Out of 12 crystals of space group Fddd, the aim was to find one with a formation energy of 0.35 eV/atom, allowing 0.06 eV/atom. Candidates were calculated one after another with PBEsol in Quantum ESPRESSO 7.5. Earlier calculations had given the mean nearest-neighbour distance for every candidate. These values are collected in the following table.

| candidate | mean nearest-neighbour distance (Å) |
|---|---|
| In2Ru | 2.77 |
| Tl2Ru | 2.75 |
| NbCd2 | 2.76 |
| NbAl2 | 2.73 |
| Rb2Pd3Se4 | 2.71 |
| Cs2NbCuSe4 | 2.72 |
| TiGe2 | 2.61 |
| RuB2 | 2.02 |
| TiSi2 | 2.52 |
| Al2Ru | 2.57 |
| Mg2Nb | 2.78 |
| SiO2 | 1.62 |

Earlier data on crystals of space group Fddd showed a larger mean nearest-neighbour distance mostly paired with a higher formation energy. The next candidate was chosen with this in mind.

1. The first candidate was TiGe2, whose formation energy came out as -0.52 eV/atom.
2. Since the value was below the target, the search moved to a larger mean nearest-neighbour distance with Mg2Nb, at 2.78 Å, which gave 0.48 eV/atom.
3. Treating the last two results as lying on a straight line suggested a mean nearest-neighbour distance of about 2.76 Å, so NbCd2, with 2.76 Å, was calculated next, yielding 0.39 eV/atom.

For NbCd2, the calculation gave 0.39 eV/atom, which met the target of 0.35 eV/atom.